### Screening crystals that contain aluminium for a chosen minimum direct gap

Among 10 crystals that contain aluminium, we look for a minimum direct gap of 1.1 eV within 0.1 eV. Candidates are run one after another, with PBE+D3(BJ) in Quantum ESPRESSO. The relaxed structures come from PBE.

We already have the mean atomic mass for each crystal, listed below.

| candidate | structure | mean atomic mass (u) |
|---|---|---|
| AlB3N4 | R3m | 14.4 |
| GaAlP2 | P-4m2 | 39.7 |
| Al2Ga3As3P2 | R3m | 55.0 |
| AlN | wurtzite | 20.5 |
| AlGaCu2S4 | I-4 | 44.0 |
| AlInO3 | Imma | 38.0 |
| AlInO3 | Cm | 38.0 |
| AlBi3O6 | R3 | 75.0 |
| Al4SbAs2P | Pm | 51.3 |
| AlAgO2 | R-3m | 41.7 |

Earlier results for crystals that contain aluminium show that a higher mean atomic mass mostly goes with a smaller minimum direct gap. This guides the choice.

The search begins with AlInO3 (Cm). The result is 1.7 eV. Above target. AlGaCu2S4 has a higher mean atomic mass, 44.0 u, and gives 1.0 eV. This is the crystal we wanted. We stop here.